# Finding the pressure at which Ni3Cu3Sn2 (R-3m) has the desired density

The aim is to find the pressure at which the density of Ni3Cu3Sn2 (R-3m) comes to 9.38 g/cm³, within 0.03 g/cm³. Calculations with MACE-MPA-0 in MACE are used for this. The runs are restricted to the settings 0, 2.5, 5, 7.5 and 10 GPa. Intermediate values cannot be computed.

At 10 GPa, the first calculation yields 9.81 g/cm³. As pressure raises the density, and the present result is too high, the setting 7.5 GPa lies on the appropriate side. Its run gives 9.68 g/cm³. By a linear estimate from the last two runs, the target lies near 1.7 GPa. The closest available setting, 2.5 GPa, gives 9.38 g/cm³. Since this is within the tolerance, the search is closed, having taken three runs in total.